# Workflow record: volume per atom of BaHfO2F2 (R3m) controlled by pressure

The aim was to find the pressure at which the volume per atom of BaHfO2F2 (R3m) reached 14.119 Å³, within 0.020 Å³. Calculations with PET-OMAD-S in UPET 0.3.1 were used to answer this. The set of settings at which runs could be made was restricted to 0, 1.5, 3 and 4.5 GPa.

A first calculation was made at 0 GPa. The result was 14.302 Å³. The current value was too high, and pressure lowers the volume per atom. Accordingly, 1.5 GPa was chosen as the next setting. Its run gave 14.133 Å³. The result lay close enough to the target of 14.119 Å³, so the search stopped here.